Question: which of 13 crystals of space group Pmmm has a volume per atom of 9.09 Å³, within 0.30 Å³? Volume per atom was calculated one candidate at a time with PET-OMat-S in UPET 0.3.1.

For guidance, the known mean atomic mass of every candidate is listed below.

| candidate | mean atomic mass (u) |
|---|---|
| HfTiSiGe | 81.8 |
| ScAlB4 | 19.2 |
| SiGe3O8 | 31.2 |
| TiCrCN | 31.5 |
| Ti3NbSi2Ge2 | 54.7 |
| Mn2Al4CoCu | 42.5 |
| Ti2NbVO8 | 30.6 |
| FeCo2Ni | 58.1 |
| Mn7Co | 55.4 |
| AlNiCuIr | 85.4 |
| SrCaTiMnO6 | 32.6 |
| CsPbI2Cl | 125.9 |
| HfCrGa4 | 84.9 |

Earlier results for crystals of space group Pmmm show that those with a higher mean atomic mass mostly have a larger volume per atom. That guides the choice here.

Mn7Co first: 11.11 Å³. Above target, so the next candidate has a lower mean atomic mass: Ti3NbSi2Ge2 at 54.7 u. It gives 15.80 Å³. Ti3NbSi2Ge2 goes the wrong way relative to the trend. Mean atomic mass alone does not decide the outcome. Since the value is too high, a lower mean atomic mass is needed. SrCaTiMnO6, with 32.6 u, gives 11.59 Å³. A linear estimate through the last two runs gives about 19.5 u in mean atomic mass. The closest candidate not yet run is ScAlB4, at 19.2 u. It gives 9.16 Å³. This crystal meets the target within the tolerance. Total: four runs.